Target for CoSi (P2_13): volume per atom of 10.38 Å³, tolerance 0.04 Å³. The setting varied is biaxial strain in the (110) plane. Calculations use MACE-MPA-0 in MACE. The grid of settings is fixed at -3, -1.5, 0, +1.5 and +3 %, so every run has to use one of these.

Run 1: 0 %, result 10.74 Å³. Current result: too high. Because stretching a crystal usually gives it more volume, −3 % is the setting to try next. The run gives 10.37 Å³. The target is met within tolerance after two runs. No further runs.